# Finding the biaxial strain in the plane normal to [001] that gives MoSe2 (2H-MoS2 type) its wanted width of the top valence band

Calculations with PBEsol in the unnamed code tell us at which biaxial strain in the plane normal to [001] the width of the top valence band of MoSe2 (2H-MoS2 type) equals 1.40 eV within 0.01 eV. Only the settings -2.23, -1, 0 and +2.14 % are available for a run, and the search stays within them.

The search begins at 0 %, which gives 1.53 eV. Too high, and with only one run we cannot yet choose a direction. At -1 %, the second run yields 1.41 eV. The result falls within the tolerance, which completes the search.